# Controlling the maximum zone-centre phonon frequency without LO shift of Ba2MgWO6 (Fm-3m) with the pressure: a worked exercise

Exercise: find the pressure for which the maximum zone-centre phonon frequency without LO shift of Ba2MgWO6 (Fm-3m) equals 858.16 cm⁻¹ to within 3.00 cm⁻¹. We use PBEsol, as implemented in Quantum ESPRESSO 7.5. The allowed settings are 0, 2.5, 5 and 10 GPa, and no others.

Step 1: run at 0 GPa. The value is 806.65 cm⁻¹.

A first result below the target at the outermost setting leaves only one direction open. The search therefore turns to 5 GPa and finds 833.37 cm⁻¹.

From the last two points, a straight line predicts the target at roughly 9.6 GPa. We choose 10 GPa, which is closest. The result is 858.29 cm⁻¹.

This lies within the tolerance, so we are done.